The task is to determine the biaxial strain in its plane that brings the band gap of ZrHfSe4 (single layer) to 0.54 eV ± 0.02 eV, by calculations with PBE in Quantum ESPRESSO 7.5. Relaxation of the structures was done separately, with PBEsol, before the present calculations. Runs can be performed at 0, +1, +2 and +3 % and at no other settings.

A first calculation at 0 % yields 0.41 eV.

A value too low at the extreme setting leaves settings on one side only. Of these, +2 % comes next. Its result is 0.65 eV.

A straight line through the last two runs reaches the target at about +1.1 %. The nearest available setting is +1 %, which gives 0.53 eV.

This is within the tolerance, and the search ends.